### Selection among crystals that contain zinc by minimum direct gap

The target is a minimum direct gap of 1.9 eV, with a tolerance of 0.1 eV, and the candidates are 9 crystals that contain zinc. Their minimum direct gap is calculated individually with r2SCAN in Quantum ESPRESSO 7.5. The structures used here are those obtained earlier by relaxation with LDA.

The table below gives the known mean atomic mass of every candidate.

\begin{tabular}{lr}
\hline
candidate & mean atomic mass (u) \\
\hline
Mg5ZnO6 (P-3m1) & 23.6 \\
MgZnO2 (Cmmm) & 30.4 \\
Mg3ZnO4 (P4/mmm) & 25.3 \\
MgZn2O3 (P3m1) & 33.8 \\
MgZnO2 (P3m1) & 30.4 \\
Ca5ZnO6 (P-3m1) & 30.1 \\
ZnS (zinc blende) & 48.7 \\
Zn5Hg3S8 (Pm) & 74.1 \\
MgZnO2 (R-3m) & 30.4 \\
\hline
\end{tabular}

Earlier results for crystals that contain zinc show that those with a higher mean atomic mass mostly have a smaller minimum direct gap. This guides the choice of the next candidate.

Starting with MgZnO2 (P3m1), one obtains 2.4 eV. Since the value is too high, the search moves to a higher mean atomic mass and takes MgZn2O3 (33.8 u), which yields 1.9 eV. Since this crystal matches the target of 1.9 eV, the search concludes with it.